We seek the shear strain between [0001] and [11-20] for which the calculated mean nearest-neighbour distance of TiNbCrN3 (P3m1) equals 2.103 Å within 0.002 Å. All runs use PET-OMat-S in UPET. For this question, the available settings are 0, +1.8, +3.6 and +5.4 % only.

We begin at +5.4 %, which yields 2.064 Å. An extreme setting was used first, and the value it produced is below the target. Because no setting lies further out, the search proceeds inward to +3.6 %, which gives 2.077 Å.

A straight line through the last two points puts the target near 0.0 %. We run at 0 %, the nearest available setting, and obtain 2.103 Å. This agrees with the target of 2.103 Å to within the tolerance, which ends the search after three runs.